Screening crystals that contain beryllium for a specified mean nearest-neighbour distance

The target is a mean nearest-neighbour distance of 2.21 Å, within 0.01 Å, among 10 crystals that contain beryllium. Calculations with PBEsol in GPAW were done for one candidate at a time. The following table lists the known mean atomic mass of each candidate.

| candidate | mean atomic mass (u) |
|---|---|
| BeHg2SeS2 (P3m1) | 92.21 |
| ZnBeTeSe (R3m) | 70.24 |
| VBe2 (P6_3/mmc) | 22.99 |
| BeGeP2 (P3m1) | 35.90 |
| KNaBeF4 (P6_3) | 21.01 |
| BeCd2PbSe4 (Pmm2) | 94.61 |
| Be4HgTe5 (I-4m2) | 87.46 |
| BeSiP2 (R3m) | 24.76 |
| Be2HgTe2S (P3m1) | 84.31 |
| VBe12 (I4/mmm) | 12.24 |

Previous results indicate that, for crystals that contain beryllium, those with a higher mean atomic mass tend to have a larger mean nearest-neighbour distance as well. I used this to select the candidates. I began with ZnBeTeSe, which gives 2.33 Å. The value is above the target, so the next candidate has a lower mean atomic mass. This is BeGeP2 (35.90 u), which gives 2.20 Å. Since this is within the tolerance, the search ended here with the crystal that was being looked for, having needed two runs.